Selection by work function among films with (100) faces that contain silicon

Target: a work function of 3.98 eV within 0.03 eV, among 11 films with (100) faces that contain silicon. Each candidate is calculated in turn with PBE in GPAW 26.7.0. For each candidate, the mean nearest-neighbour distance from earlier calculations is as follows.

```json
[
  {"candidate": "VWSi4(100)", "crystal structure": "C2/m", "film": "7.9 Å", "mean nearest-neighbour distance (Å)": 2.516},
  {"candidate": "Hf2SiPb(100)", "crystal structure": "Pmn2_1", "film": "5.9 Å", "mean nearest-neighbour distance (Å)": 2.761},
  {"candidate": "HfTiMo2Si4(100)", "crystal structure": "–", "film": "8 Å, Hf at the surface", "mean nearest-neighbour distance (Å)": 2.465},
  {"candidate": "TiPtSi2(100)", "crystal structure": "Pmn2_1", "film": "6.1 Å", "mean nearest-neighbour distance (Å)": 2.511},
  {"candidate": "ZrNiSi2(100)", "crystal structure": "Pmn2_1", "film": "3.9 Å", "mean nearest-neighbour distance (Å)": 2.428},
  {"candidate": "YSi(100)", "crystal structure": "Cmcm", "film": "4.3 Å", "mean nearest-neighbour distance (Å)": 2.658},
  {"candidate": "Rh2SiGe(100)", "crystal structure": "Pmn2_1", "film": "8.0 Å", "mean nearest-neighbour distance (Å)": 2.403},
  {"candidate": "TiSi2(100)", "crystal structure": "Cmcm", "film": "8.9 Å", "mean nearest-neighbour distance (Å)": 2.485},
  {"candidate": "LaRhSi3(100)", "crystal structure": "I4mm", "film": "8.6 Å", "mean nearest-neighbour distance (Å)": 2.542},
  {"candidate": "VCo2NiSi2(100)", "crystal structure": "Pmn2_1", "film": "5.4 Å", "mean nearest-neighbour distance (Å)": 2.284},
  {"candidate": "Si3Ge2C(100)", "crystal structure": "I-4m2", "film": "7.3 Å", "mean nearest-neighbour distance (Å)": 2.154}
]
```

The choice is guided by earlier results for films with (100) faces that contain silicon: where the mean nearest-neighbour distance is larger, the work function is mostly smaller.

For Si3Ge2C(100), the first candidate, the work function is 4.64 eV. Too high. Next is HfTiMo2Si4(100), whose mean nearest-neighbour distance is larger at 2.465 Å, giving 3.99 eV. This crystal meets the target 3.98 eV within the tolerance and ends the search after two runs.